Which of 15 crystals of four elements has a Young's modulus of 47.8 GPa, within 8.0 GPa? To answer this, we calculated the Young's modulus of the candidates one at a time, with vdW-DF-C09 in SIESTA.

The volume per atom of each candidate is known from earlier calculations and is listed in the table below.

\begin{tabular}{lrr}
\hline
candidate & structure & volume per atom (Å³) \\
\hline
CdPbSeS & R3m & 24.28 \\
ScAlBi2O6 & R3 & 13.21 \\
CdMoSiO6 & P312 & 11.17 \\
Li2VSbO6 & R-3 & 9.93 \\
Ba2CaMoO6 & I4/m & 14.60 \\
TaPb2BiO6 & Pmna & 15.24 \\
KNaZn2F6 & Fm-3m & 13.13 \\
CsKMg2F6 & Fm-3m & 13.92 \\
MgCdH4O4 & C2/m & 8.68 \\
MnAlCoSi & F-43m & 11.07 \\
Li2ZnSnS4 & I-42m & 21.12 \\
CaSn3Se2S2 & P4/mmm & 25.60 \\
HfCdMoO6 & P312 & 12.56 \\
Ba2CaWO6 & I4/m & 14.70 \\
In3AgSb2Te2 & P-4m2 & 34.65 \\
\hline
\end{tabular}

For crystals of four elements, previous results indicate that the Young's modulus tends to be lower where the volume per atom is larger, and the choice of the next candidate followed this trend.

We began with ScAlBi2O6 and obtained a Young's modulus of 150.0 GPa. That was higher than wanted, so the search continued with CdPbSeS, which has a larger volume per atom at 24.28 Å³. Its result was 65.1 GPa. Following a straight line through the previous two results, we looked for a volume per atom near 26.54 Å³. The best match left was CaSn3Se2S2, with 25.60 Å³, and it gave 81.3 GPa. The result for CaSn3Se2S2 moved away from the target, contrary to the rule of thumb, so the volume per atom is evidently not all that counts. We continued the search from there. Since the value lay above the target, the next candidate was In3AgSb2Te2, which has a larger volume per atom of 34.65 Å³, and its calculation returned 43.2 GPa. This is the crystal that was sought, so the search ended here after four runs.